Among 13 crystals of four elements, we look for one whose band gap lies within 0.200 eV of 3.829 eV. The calculations use GPAW 26.7.0 at the PBE level, one candidate at a time. The geometries used here were obtained from an earlier relaxation with r2SCAN.

The table below gives the known mean atomic mass of every candidate.

```
candidate     structure  mean atomic mass (u)
NbPb2BiO6          Pmm2                    81
SiGeP2O            P2_1                    36
La2YTaO7           Cmmm                    60
Ba3SrSn2O8         Amm2                    62
Sc2SiGeO7            Cm                    28
Sr2ZrHfO6          C2/m                    54
AlGaBAs3           P3m1                    55
MgZn8CdSe10        P3m1                    72
PtRuSiGe           P2_1                    99
Zr2Hf3Ti2Si5         C2                    80
CsRbZrF6          P-3m1                    47
TiCuIrW            P4mm                   122
NbVSiC              R3m                    46
```

In earlier results for crystals of four elements, crystals whose mean atomic mass is higher mostly have a band gap that is smaller. This trend steers the search. First, PtRuSiGe is calculated, giving 0.000 eV. As the value falls short of the target, a crystal with a lower mean atomic mass is chosen next. This is Sr2ZrHfO6, at 54 u, and the result is 3.800 eV. This crystal meets the target of 3.829 eV, which concludes the search after two runs.